Finding the share of Ge replaced by Pb that gives GeTe (R3m) a chosen volume per atom

Our question is at what share of Ge replaced by Pb the volume per atom of GeTe (R3m) reaches 30.699 Å³, allowing a tolerance of 0.400 Å³. To answer it, we run calculations with PBEsol in VASP. Only 0, 50, 75 and 100 % are available as settings for the runs, and any answer must be chosen from among them.

We begin with a first run at 75 %, which gives 32.443 Å³. So far the result is too high. With only one point we do not know which way the setting should move, so a second run at 0 % follows, giving 26.204 Å³. Using a straight line through the last two points, we estimate that the target lies at about 54 %. The run at 50 %, the nearest available setting, yields 30.867 Å³. The result lies within the tolerance, which means the search is finished. Reaching 30.699 Å³ took three runs.